At which strain along [0001] under uniaxial stress does the uniaxial stress of AlCuO2 (R-3m) come to 5.31 GPa, within 1.00 GPa? Runs with PET-MAD-S 1.6 in UPET 0.3.1 were made to find out. Only the settings -2, -1, +1 and +2 % were available for the runs.

The search began at −2 %, which gave −11.54 GPa. The next setting, −1 %, was chosen on the side indicated by the fact that more stretching needs more tensile stress, as the value so far was too low. It gave −5.68 GPa. A straight line through the last two runs reached the target at about +0.9 %. The nearest setting available, +1 %, gave 5.32 GPa. This was within the tolerance, and the search ended after three runs.